The question was which of 15 crystals of two elements has a minimum direct gap of 3.183 eV, within 0.200 eV. We calculated the minimum direct gap for one candidate at a time with PBEsol in FLEUR MaX-R8.1. The crystal structures had been relaxed with LDA before these calculations.

The candidates and their already known mean atomic masses were as follows.

```
candidate    structure  mean atomic mass (u)
Ga2O3             R-3c                 37.49
GeO2             Fd-3m                 34.88
ZnO           wurtzite                 40.69
SiGe2           Pmn2_1                 57.78
Y2O3             P-3m1                 45.16
ScN           P6_3/mmc                 29.48
AlN          NiAs type                 20.49
Ta2O5             Cmmm                 63.13
MgO          rock salt                 20.15
AlP           wurtzite                 28.98
AlN           wurtzite                 20.49
TiO2            rutile                 26.62
ZnTe       zinc blende                 96.49
Na2Te         P6_3/mmc                 57.86
ZnS           wurtzite                 48.72
```

The choice followed earlier results for crystals of two elements, in which a higher mean atomic mass was mostly accompanied by a smaller minimum direct gap. The search began with Ta2O5. Its minimum direct gap was 2.768 eV. The value was below the target. We moved to a lower mean atomic mass and took SiGe2 (57.78 u), which gave 0.450 eV. The result for SiGe2 moved away from the target, against the rule of thumb, so the mean atomic mass was not all that counted. The search went on. Since the result was too low, we chose AlN (NiAs type), with a lower mean atomic mass (20.49 u). Its result was 5.359 eV. From a linear estimate through the last two results, the target lay near a mean atomic mass of 37.02 u. Of the candidates left, Ga2O3 came closest with 37.49 u. It gave 3.244 eV. It was within the tolerance, so this crystal was the one sought and the search stopped.